**Progress report: biaxial strain in the (001) plane and the density of states near the Fermi level of Sr3HfMn2O9 (P4/mmm)**

For Sr3HfMn2O9 (P4/mmm), I want to know at which biaxial strain in the (001) plane the density of states near the Fermi level equals 0.384 states/eV per atom to within 0.003 states/eV per atom. I run SIESTA 5.4.2 with LDA at a series of settings to find out. The starting point was a set of structures relaxed earlier with r2SCAN. I have set up calculations at -2.25, -1.5, -0.75 and 0 % only. Settings between these values are not possible.

I started at -2.25 %, which gives 0.311 states/eV per atom.

First run: extreme setting, value too low. Remaining settings lie on one side. Run at -1.5 % gives 0.343 states/eV per atom.

Drawing a straight line through the last two results, I estimate the target at roughly -0.54 %. I ran the closest available setting, -0.75 %, and got 0.375 states/eV per atom.

The result is still short of the target, so I went further, to 0 %. The result there is 0.392 states/eV per atom.

The results for -0.75 % and 0 %, two neighbouring settings, bracket the target of 0.384 states/eV per atom, but both are outside the tolerance, so the search ends without a match. My closest result is 0.392 states/eV per atom, for 0 %. A straight line between the two results meets the target at about -0.35 %.

The table below lists all the runs I have described so far, in the order I made them.

```json
[
  {"strain (%)": -2.25, "DOS within 0.4 eV of the Fermi level (states/eV per atom)": 0.311},
  {"strain (%)": -1.5, "DOS within 0.4 eV of the Fermi level (states/eV per atom)": 0.343},
  {"strain (%)": -0.75, "DOS within 0.4 eV of the Fermi level (states/eV per atom)": 0.375},
  {"strain (%)": 0, "DOS within 0.4 eV of the Fermi level (states/eV per atom)": 0.392}
]
```